Finding a wanted minimum direct gap among crystals that contain lead

Target: a minimum direct gap of 1.83 eV, within 0.07 eV. The candidates are 14 crystals that contain lead. Their minimum direct gap is calculated one by one with PBEsol in Quantum ESPRESSO. Earlier calculations give the formation energy of each candidate. The table lists them.

```
candidate,formation energy (eV/atom)
BaTi2PbO6 (R3m),-2.80
Ti2SnPb3O9 (Cmmm),-2.07
Cd2PbTe2Se (Cm),-0.33
CaPbS2 (R-3m),-1.37
TiSiPb2O6 (Fm-3m),-2.22
SiGe2PbO8 (Cmmm),-1.68
Ba2Ti3PbO9 (Cmm2),-2.95
Si2PbN4 (Pm),-0.28
GePbC2 (P-4m2),1.01
CaLi2PbO4 (I-42m),-1.87
Ti2Pb3O7 (I4/mmm),-2.15
MgZr2PbO6 (P4/mmm),-2.55
K2GePbO4 (C2),-1.60
Pb2TeSe (P3m1),-0.29
```

Among crystals that contain lead, a higher formation energy mostly goes with a smaller minimum direct gap. Earlier results show this. The choice of candidate follows from it.

1. The first candidate is MgZr2PbO6. Its minimum direct gap comes out at 2.07 eV.
2. That is too high. The next candidate has a higher formation energy. It is TiSiPb2O6, with a formation energy of -2.22 eV/atom. It gives 1.81 eV.

The match is found. The search ends here, after two runs.